## Finding the pressure that gives MgZrTiO5 (Cmc2_1) a wanted density

At what pressure does MgZrTiO5 (Cmc2_1) have a density of 4.14 g/cm³, to within 0.01 g/cm³? I find out with calculations in the unnamed plane-wave code, using PBEsol. Calculations can be done at 0, 2, 4 and 8 GPa and at no other settings.

A first calculation at 0 GPa yields 4.10 g/cm³. Because pressure raises the density, a value that is too low tells me which side to search. I choose 2 GPa and obtain 4.15 g/cm³. This is within the tolerance, so I stop here.